Goal: a Debye temperature of 518.79 K, within 20.00 K, among 11 crystals that contain calcium. Method r2SCAN+rVV10, program unnamed, one crystal per run. Listed below: candidates and mean atomic mass (known beforehand).

| candidate | structure | mean atomic mass (u) |
|---|---|---|
| CaZr2PbO6 | Cmmm | 52.6 |
| Ca4Bi2O | I4/mmm | 84.9 |
| Ca4P2O | I4/mmm | 34.0 |
| Ca4As2O | I4/mmm | 46.6 |
| CaPd5 | P6/mmm | 95.4 |
| CaBe3O4 | I-42m | 16.4 |
| CaPd5Se | P4/mmm | 93.0 |
| CaHfAl2O6 | P4/mmm | 36.9 |
| Ca4SnPbO8 | P2/m | 43.9 |
| SrCaZr2O6 | Cmmm | 40.6 |
| Ca4Sb2O | I4/mmm | 60.0 |

Previous results for crystals that contain calcium: higher mean atomic mass, mostly lower Debye temperature. Used to order the candidates. Start with CaPd5: 324.14 K. This is too low, so the next candidate has a lower mean atomic mass: Ca4Sb2O, with 60.0 u. It gives 348.69 K. To bring the result up, Ca4P2O is calculated next, with a lower mean atomic mass of 34.0 u. It gives 513.75 K. Accepted as the crystal looked for. Total: three runs.